We search 13 crystals of space group Cmmm for a maximum zone-centre phonon frequency without LO shift of 573 cm⁻¹ within 20 cm⁻¹, running MACE-MPA-0 in MACE on one candidate after another.

Each candidate's mean atomic mass is already known and appears below.

```
candidate	mean atomic mass (u)
ZrNbNi4Si4	53.12
FeCo5Pt6	126.75
Al6NiPt2Ru3	76.16
ZnCu3O4	40.00
SrCa2Pd3O6	48.59
BiPSe2O2	71.65
TaBiS4	86.36
Fe9PtSn2	77.93
SiGe2SnO8	35.00
V2O5	25.98
CoCuO4	31.08
Sr3ZrSn2O9	49.03
HfTi3Se8	79.49
```

Earlier results show a trend within crystals of space group Cmmm. A higher mean atomic mass mostly comes with a lower maximum zone-centre phonon frequency without LO shift, which points to the next candidate. The first candidate is V2O5, with a maximum zone-centre phonon frequency without LO shift of 623 cm⁻¹. To bring the value down, we pick a crystal with a higher mean atomic mass, CoCuO4 at 31.08 u. It gives 579 cm⁻¹. This crystal meets the target of 573 cm⁻¹, so the search ends after two runs.